Which of the crystals that contain nickel reaches a target transverse speed of sound

Among 12 crystals that contain nickel, we look for a transverse speed of sound of 2.681 km/s within 0.080 km/s, computing each candidate with PET-OMat-S in UPET. The table below lists the volume per atom of each candidate from earlier calculations.

```
candidate,volume per atom (Å³)
NiAu7 (Fm-3m),17.1
LaCoNiGe2 (P4/mmm),17.4
Co2NiRuSi8 (Cmmm),13.6
FeNiC2O6 (R-3),9.8
NbNiRuSi2 (I-4m2),14.1
CoNi2Pt3 (P2/m),13.4
Fe3CoNi4B4 (Amm2),8.8
CdNi2Cu2Ge (P-6m2),13.4
Mn2Ni5Pt (Pmmm),11.9
Al2NiCu3O6 (C2/m),10.5
Al2Ni (antifluorite),15.2
FeNi2Ir3 (P3m1),12.9
```

Among crystals that contain nickel, a larger volume per atom has mostly gone together with a lower transverse speed of sound in earlier results, and the search makes use of this.

For CdNi2Cu2Ge, the first candidate, we obtain a transverse speed of sound of 1.655 km/s. The result lies below the target. We move to a smaller volume per atom and choose FeNiC2O6 (9.8 Å³), which yields 3.723 km/s. From a linear estimate through the last two points, the target lies at a volume per atom of about 11.6 Å³. Mn2Ni5Pt, at 11.9 Å³, comes closest and returns 2.974 km/s. A straight line through the two latest results points to a volume per atom near 12.7 Å³. Of the candidates left, FeNi2Ir3 (12.9 Å³) fits best. It gives 2.725 km/s. The target is met by FeNi2Ir3, with 2.725 km/s. In total we use four runs.